Among 13 crystals that contain indium, one with a mean nearest-neighbour distance of 2.569 Å within 0.030 Å is searched for. Each candidate is calculated in turn with PET-MAD-S 1.6+D3(BJ) using UPET. The following table gives the mean atomic mass of each candidate, known in advance.

\begin{tabular}{lrr}
\hline
candidate & structure & mean atomic mass (u) \\
\hline
AlGaInN3 & P3m1 & 42 \\
Al4GaInN6 & P1 & 31 \\
GaInSe2 & Cm & 86 \\
In4TeSe2S & R3m & 97 \\
GaIn4As5 & Imm2 & 90 \\
Ga2In2TeSeS2 & P3 & 80 \\
In2Bi2Te3S3 & Pm & 113 \\
Al3Ga2InAs6 & Pm & 65 \\
In2TeS & R3m & 97 \\
YSc2InN4 & R-3m & 44 \\
InP & R-3m & 73 \\
InCuO2 & P6\_3/mmc & 53 \\
In4AsP3 & Pm & 78 \\
\hline
\end{tabular}

For crystals that contain indium, earlier calculations indicate that the mean nearest-neighbour distance is mostly larger where the mean atomic mass is higher. Candidates are selected with this in mind. In2TeS is calculated first, giving 2.686 Å. This is too high, so a crystal with a lower mean atomic mass is taken next: GaInSe2, with 86 u. It gives 2.518 Å. A straight line through the last two points meets the target at a mean atomic mass of about 89 u. The nearest remaining crystal is GaIn4As5 (90 u), which gives 2.555 Å. The crystal sought is thus identified after three runs.